This search looked for a crystal among 11 carbon interstitials in crystals that contain nickel with a defect formation energy of 3.30 eV, within 0.20 eV. The defect formation energy was computed one candidate at a time, with PBEsol in VASP.

Before the search, the maximum shift of a host atom of each candidate was collected from earlier calculations:

```
candidate,crystal structure,defect,max. shift of a host atom (Å)
TiAl4Ni,Amm2,"C interstitial, cell of 37 atoms",0.1
CoNiSi4,Pmmn,"C interstitial, cell of 25 atoms",0.3
Co2NiPt,P4/mmm,"C interstitial, cell of 33 atoms",0.1
HfNi5,F-43m,"C interstitial, cell of 25 atoms",0.4
NiSi2,fluorite,"C interstitial, cell of 25 atoms",0.5
FeNi,P4/mmm,"C interstitial, −4.5% biaxial strain in the (001) plane, cell of 33 atoms",0.1
MnNi3,Cu3Au type,"C interstitial, cell of 33 atoms",0.1
CoNiB2,Amm2,"C interstitial, cell of 25 atoms",0.3
CoNi3Si8,Pmmm,"C interstitial, cell of 25 atoms",0.6
NiPdP,P-62m,"C interstitial, cell of 28 atoms",0.8
AlNi3,Cu3Au type,"C interstitial, cell of 33 atoms",0.1
```

Among carbon interstitials in crystals that contain nickel, a larger maximum shift of a host atom had mostly come with a higher defect formation energy in earlier results, so this trend was followed when picking candidates.

For the first candidate, the C interstitial in TiAl4Ni, the defect formation energy was 0.50 eV.

Because the result was too low, the search turned to a larger maximum shift of a host atom. The C interstitial in NiSi2, with a maximum shift of a host atom of 0.5 Å, gave 3.77 eV.

From a straight line through the last two results, the target corresponded to a maximum shift of a host atom of about 0.4 Å. Among the candidates left, the C interstitial in HfNi5 was nearest at 0.4 Å. Its result was 1.06 eV.

In total, three runs were made. Judging from the results and the rule used for the search, the maximum shift of a host atom of the wanted crystal was expected to lie between 0.4 Å and 0.5 Å. None of the remaining candidates had a maximum shift of a host atom in this range, so the search ended there. The closest value had been 3.77 eV, obtained for the C interstitial in NiSi2.